We look for a formation energy of -0.556 eV/atom, within 0.100 eV/atom, among 14 crystals of space group Immm. Each candidate gets its own PBE calculation in CP2K.

For each candidate, the volume per atom is known from earlier calculations. The table shows these values.

\begin{tabular}{lr}
\hline
candidate & volume per atom (Å³) \\
\hline
Lu2InN3 & 13.5 \\
TiNb2C3 & 11.0 \\
Co2PdSi6 & 13.9 \\
TiSi2SnO8 & 9.8 \\
Hf2TiO6 & 10.3 \\
TiSi3O8 & 8.7 \\
AgAuBi2 & 26.8 \\
Co4NiSi10 & 12.9 \\
Zr2HfTiO8 & 12.3 \\
Li9BiSb2 & 18.4 \\
Co2NiSi6 & 12.9 \\
HgPb2Se3 & 28.4 \\
Si2GeSnO8 & 9.6 \\
PdW2B2 & 11.5 \\
\hline
\end{tabular}

Earlier results for crystals of space group Immm show that a larger volume per atom mostly goes with a higher formation energy. This guides the choice among these candidates.

First comes TiSi3O8. The calculated formation energy is -2.602 eV/atom.

Too low. Next comes Li9BiSb2, whose volume per atom is larger at 18.4 Å³. Its result is -0.591 eV/atom.

The result matches the target within the tolerance. The search ends with this crystal after two runs.